We search 10 crystals that contain gallium for a minimum optical phonon frequency of 98.54 cm⁻¹, within 3.00 cm⁻¹, calculating one candidate at a time with r2SCAN in the unnamed code. Here is the mean nearest-neighbour distance for each candidate, taken from earlier calculations.

| candidate | structure | mean nearest-neighbour distance (Å) |
|---|---|---|
| TaGaCd2Bi4 | Pmm2 | 2.773 |
| GaInCu2O4 | C2/m | 1.896 |
| KNaGa2Te4 | I422 | 2.859 |
| GaAgO2 | R-3m | 2.020 |
| SrAl2Ga2 | P-3m1 | 2.712 |
| AlGa2In2Sb5 | I-4m2 | 2.707 |
| Sc2GaIn2N5 | C2/m | 2.207 |
| Ga2SiS | I-42d | 2.392 |
| Al3Ga2InN6 | P3m1 | 1.924 |
| Ga4SbAs2P | P3m1 | 2.450 |

Earlier results for crystals that contain gallium show that those with a larger mean nearest-neighbour distance mostly have a lower minimum optical phonon frequency. We use that to pick which candidate to try.

1. We try AlGa2In2Sb5 first and find 38.56 cm⁻¹.
2. Too low. We move to a smaller mean nearest-neighbour distance and take GaAgO2, whose mean nearest-neighbour distance is 2.020 Å. It gives 80.47 cm⁻¹.
3. That lands too low. We choose GaInCu2O4, which has a smaller mean nearest-neighbour distance of 1.896 Å, and get 97.43 cm⁻¹.

That is the one we want, so we stop the search after three runs.